For TaC (rock salt), we look for the strain along [111] under uniaxial stress that gives a volume per atom of 10.65 Å³ within 0.01 Å³. The volume per atom is calculated with N12, using VASP. For this question, the set of allowed settings is fixed: -1.5, 0, +1.5 and +3 %.

The first setting tried is 0 %, which gives 10.72 Å³.

The next run uses -1.5 % and gives 10.65 Å³. This choice follows from two facts: the value so far is too high, and stretching a crystal usually gives it more volume. No further runs are needed, because this value is within the tolerance. In total, the search took two runs.